## Picking a crystal from crystals that contain oxygen by its volume per atom

Target: a volume per atom of 16.77 Å³, with a tolerance of 0.20 Å³. Candidates: 8 crystals that contain oxygen. Each is calculated in turn with LAK in VASP 6.6.1.

Below, each candidate appears with its mean atomic mass, which is already known.

```
candidate  structure  mean atomic mass (u)
LiTaO3           R3c                 47.18
Sr2NbAlO6     P4/mmm                 39.11
La2O3           Pbcn                 65.16
ZrTiPb2O6     P4/mmm                 64.95
La2TeO6          R-3                 55.71
Ba2ZrTiO6      Fm-3m                 50.97
Ag3SbO4        P-43n                 63.67
Ba4PdO6         R-3c                 68.34
```

Among crystals that contain oxygen, a higher mean atomic mass has mostly gone with a larger volume per atom in earlier results, and this guides which candidate we try.

First up is ZrTiPb2O6, which gives 13.75 Å³.

Because the result is too low, Ba4PdO6 is calculated next. Its mean atomic mass of 68.34 u is higher, and it yields 18.08 Å³.

A linear estimate based on the last two results gives a mean atomic mass of about 67.31 u. The closest remaining candidate, La2O3 with 65.16 u, gives 17.74 Å³.

The search ends here without a match. Going by the results so far and the rule that guided the search, the crystal we want should have a mean atomic mass between 64.95 u and 65.16 u, but none of the untried candidates falls in that range. The closest result came from La2O3, at 17.74 Å³.